The thickness of a film with (11-20) faces at which BP (wurtzite) reaches the wanted ionisation energy

For BP (wurtzite), we want an ionisation energy of 5.66 eV (within 0.03 eV) and ask which thickness of a film with (11-20) faces gives it. Calculations with PBE in Quantum ESPRESSO were used to find out. Only the settings 4.8, 8, 11.2 and 14.4 Å were possible for the runs.

The run at 11.2 Å comes out at 5.44 eV. This is too low, and one run cannot tell us which way to go, so we tried 4.8 Å next. It gives 5.75 eV. The runs at 4.8 Å and 11.2 Å enclose the target. At 8 Å, between them, the result is 5.66 eV. This is close enough to 5.66 eV, and we are done after three runs.